The aim is to find, among 13 crystals that contain arsenic, a crystal whose minimum direct gap is 1.85 eV within 0.06 eV. Each candidate is calculated in turn with PBEsol in PySCF. Structure relaxation had been done separately with r2SCAN.

The mean atomic mass is available for all candidates and appears in the following table.

```
candidate           mean atomic mass (u)
B3Sb2As (P3m1)                     58.48
BaMg2AsP (P3m1)                    58.37
B3AsP2 (P3m1)                      28.22
AlInAsP (R3m)                      61.92
CsZnAs (P-6m2)                     91.07
Al2BAsP2 (I-4m2)                   33.61
Al2In2SbAs3 (Pm)                   78.77
SrCa2As2 (P-3m1)                   63.52
SrZn2As2 (P-3m1)                   73.64
SrMg2AsP (P3m1)                    48.43
CaMg2AsP (P3m1)                    38.92
Al3GaIn2As6 (P3m1)                 69.15
CsHgAs3O6 (R3)                     59.48
```

Earlier results for crystals that contain arsenic show that those with a higher mean atomic mass mostly have a smaller minimum direct gap. This guides the choice among the candidates.

For BaMg2AsP, the first candidate, the minimum direct gap is 1.43 eV. The value lies below the target. The next choice is SrMg2AsP, with a lower mean atomic mass of 48.43 u. It gives 1.64 eV. A straight line through the last two results puts the target at a mean atomic mass of about 38.49 u. Of the remaining candidates, CaMg2AsP comes nearest, with 38.92 u. It gives 1.81 eV. This value is within the tolerance. The search ends with this crystal, after three runs.